Target: a change in volume per atom of 0.6 % ± 0.1 %. Candidates: 9 lanthanum-doped crystals. Method: PBEsol, VASP 6.6.1, one candidate per run.

Values of distance to the site's neighbours from earlier calculations are given for all candidates in the table below.

\begin{tabular}{lrrr}
\hline
candidate & crystal structure & defect & mean distance to neighbours (Å) \\
\hline
YNi2B2C & I4/mmm & La-doped, cell of 30 atoms & 2.5937 \\
YAlO3 & Imma & La-doped, cell of 40 atoms & 2.4180 \\
YOs2 & P6\_3/mmc & La-doped, cell of 36 atoms & 3.1731 \\
BaSi2 & P4\_332 & La-doped, cell of 24 atoms & 3.2584 \\
Lu2Al8Co & P4/mmm & La-doped, cell of 33 atoms & 2.9983 \\
BaMn2Sb2 & I4/mmm & La-doped, cell of 25 atoms & 3.4634 \\
Y & hcp & La-doped, cell of 36 atoms & 3.5591 \\
Sc2AlGaO6 & R3 & La-doped, cell of 40 atoms & 2.4049 \\
SrAl4 & I4/mmm & La-doped, cell of 25 atoms & 3.4489 \\
\hline
\end{tabular}

Within lanthanum-doped crystals, the distance to the site's neighbours and the change in volume per atom have so far tended to move in opposite directions, those with a larger distance to the site's neighbours mostly having a smaller change in volume per atom. This informs the selection. The search starts with La-doped SrAl4, which gives -1.0 %. Below target. Next: La-doped Lu2Al8Co, smaller distance to the site's neighbours (2.9983 Å). Result: 1.6 %. On a linear estimate the target corresponds to a distance to the site's neighbours of about 3.1716 Å. Among those left, La-doped YOs2 lies closest with 3.1731 Å. Its result is 0.6 %. That identifies the crystal in question, and the search stops here.